Task: find the biaxial strain in the (001) plane that gives Ag2PbO2 (C2/c) a minimum direct gap of 1.75 eV, within 0.01 eV. The answer comes from r2SCAN calculations done in VASP 6.6.1. Only -4.5, -3, -1.5 and 0 % are possible as settings for the runs.

The search starts at 0 %. The result is 1.87 eV. An end setting was tried first, and the value it gave lies above the target. The remaining candidates are therefore all on one side. -3 % is next and yields 1.79 eV. Drawing a straight line through the last two results puts the target near -4.5 %. The next run is at -4.5 %, the nearest setting available, and gives 1.75 eV. This result is close enough to the target, so no further run is needed.